Calculations with PBEsol in the unnamed code are used to find the biaxial strain in the (001) plane at which GaCuS2 (I-42d) has a strain normal to the plane of 0.784 %, to within 0.200 %. At settings other than -1.5, -0.75, +0.75 and +1.5 %, no runs could be done.

Starting at -1.5 % gives a value of 1.802 %. Up to this point the value was too high. It is known that a crystal that is stretched in a plane usually gets thinner across it, so the search moved to +0.75 % and obtained -0.906 %. A linear estimate based on the last two runs points to about -0.65 %. We therefore run at -0.75 %, the closest available setting, and obtain 0.903 %. The difference from the target is within the tolerance, and the search was complete after three runs.

The table below lists all runs described above, in the order in which they were made.

| strain (%) | normal strain (%) |
|---|---|
| -1.5 | 1.802 |
| 0.75 | -0.906 |
| -0.75 | 0.903 |